To find the biaxial strain in the (0001) plane that gives Si7SnC8 (R3m) a density of 3.790 g/cm³ (within 0.010 g/cm³), we ran a series of PET-MAD-S 1.6 calculations in UPET 0.3.1. Keep in mind that the calculations are available at -1, 0, +1 and +2 % and at no other settings.

We start at 0 %. This gives 3.861 g/cm³. The current value is too high, and stretching a crystal usually lowers its density. This points to +2 % as the next setting. The run gives 3.728 g/cm³.

The last two runs suggest, by a straight line, a setting of about +1.1 %. At +1 %, the closest available, the result is 3.794 g/cm³. That meets the target within the tolerance, which ends the search after three runs.